Finding the right strain along [001] under uniaxial stress for the density of InTe (rock salt)

We looked for the strain along [001] under uniaxial stress that brings the density of InTe (rock salt) to 6.561 g/cm³, with a tolerance of 0.003 g/cm³, using PBE in VASP 6.6.1. Only the settings -3, -2, -1 and 0 % were possible for the runs.

The first run, at 0 %, gives 6.480 g/cm³. Our current value is too low. From physics we expect that stretching a crystal usually lowers its density. Following that, we chose -2 %, and it gave 6.554 g/cm³. Since the last step helped but did not reach the target, we continued to -3 %, which gives 6.570 g/cm³. We could not find a setting that hits 6.561 g/cm³ within the tolerance. It sits between the results of the neighbouring settings -3 % and -2 %. Of these, -2 % comes closest with 6.554 g/cm³. Drawing a straight line between them suggests the target would be reached at about -2.4 %.